Task: among 11 point defects in crystals that contain nickel, find one with a defect formation energy of 3.32 eV, within 0.10 eV. The defect formation energy is calculated one candidate at a time with LDA in VASP 6.6.1. Candidates and their maximum shift of a host atom, from earlier calculations:

| candidate | crystal structure | defect | max. shift of a host atom (Å) |
|---|---|---|---|
| CoNiSi4 | R-3m | Co vacancy, cell of 23 atoms | 0.12 |
| NiRu | R-3m | Ni-on-Ru antisite, cell of 32 atoms | 0.04 |
| Zr2Ni | I4/mcm | Zr-on-Ni antisite, cell of 24 atoms | 0.12 |
| LuNi2B2C | I4/mmm | C interstitial, cell of 31 atoms | 0.11 |
| FeNi3Pt4 | P-4m2 | Fe vacancy, cell of 31 atoms | 0.04 |
| NiPtSi2 | P4mm | Ni-on-Pt antisite, cell of 32 atoms | 0.07 |
| Co3NiSi8 | I4/mmm | Ni interstitial, cell of 25 atoms | 0.12 |
| TiNiSi2 | P4/mmm | Si-on-Ti antisite, cell of 32 atoms | 0.23 |
| Li6FeNiN4 | I222 | Li vacancy (next to 4 N), cell of 23 atoms | 0.35 |
| Fe2Ni | I4/mmm | Fe vacancy, −0.5% biaxial strain in the (001) plane, cell of 26 atoms | 0.11 |
| Fe3Co2Ni | P4/mmm | Fe-on-Co antisite, cell of 24 atoms | 0.02 |

In earlier results on point defects in crystals that contain nickel, maximum shifts of a host atom and defect formation energies mostly rise together: a larger maximum shift of a host atom, a higher defect formation energy. That guides the choice.

1. The Ni-on-Pt antisite in NiPtSi2 comes first, with a defect formation energy of 0.21 eV.
2. To bring the value up, the next candidate has a larger maximum shift of a host atom: the Si-on-Ti antisite in TiNiSi2 (0.23 Å). It returns 3.46 eV.
3. Above target, so the Co vacancy in CoNiSi4 is chosen for its smaller maximum shift of a host atom of 0.12 Å. It yields 3.27 eV.

With this result, the crystal sought is identified.